The question was which of 10 crystals that contain aluminium reaches a density of 4.2 g/cm³ within 0.1 g/cm³, and we answered it by calculating one candidate at a time with PBEsol in VASP 6.6.1.

Below, each candidate is shown with its known mean atomic mass.

\begin{tabular}{lrr}
\hline
candidate & structure & mean atomic mass (u) \\
\hline
AlIn3Bi4 & P3m1 & 150.92 \\
ZnAlGaO4 & R3m & 32.30 \\
Al4CuRu & P2\_1/m & 45.42 \\
Y2Sc2AlInP6 & P2/m & 49.61 \\
NbAl2Si5C4 & P3m1 & 27.94 \\
AlB3Sb4 & Amm2 & 68.31 \\
AlInCu2Te4 & I-4 & 97.41 \\
Al2NiRu & Cmmm & 53.43 \\
NbAlCo2 & P4/mmm & 59.44 \\
Sc2AlInO6 & P-6m2 & 32.77 \\
\hline
\end{tabular}

The choice is guided by earlier results for crystals that contain aluminium, in which a higher mean atomic mass mostly came with a higher density.

A first calculation for NbAlCo2 yields a density of 7.9 g/cm³. The value is above the target, and the next candidate therefore has a lower mean atomic mass. For NbAl2Si5C4, with 27.94 u, the result is 4.1 g/cm³. This lies within the tolerance around the target of 4.2 g/cm³, so this crystal is the one sought, found after two runs.